Target: a density of states near the Fermi level of 0.728 states/eV per atom, within 0.030 states/eV per atom, among 11 crystals of space group R3m. Candidates are computed one by one using revTPSS in VASP.

The table lists the volume per atom of each candidate, taken from earlier calculations.

| candidate | volume per atom (Å³) |
|---|---|
| VGe2Sb | 19.17 |
| BePbAs2 | 23.52 |
| TiRuCN | 10.00 |
| SiGe2Sn | 25.08 |
| In5Sb4P | 33.19 |
| TiTaCN | 10.38 |
| TiVCN | 9.26 |
| TiNbCN | 10.40 |
| TiTaSiC | 13.34 |
| Ge2SnPb | 30.57 |
| HfVSiC | 13.37 |

The choice is guided by earlier results for crystals of space group R3m: where the volume per atom is larger, the density of states near the Fermi level is mostly lower.

The search begins with Ge2SnPb, at 0.111 states/eV per atom. Below the target, hence TiRuCN next, whose volume per atom of 10.00 Å³ is smaller. Result: 0.711 states/eV per atom. The target, 0.728 states/eV per atom, is met within tolerance, so the search ends with this crystal after two runs.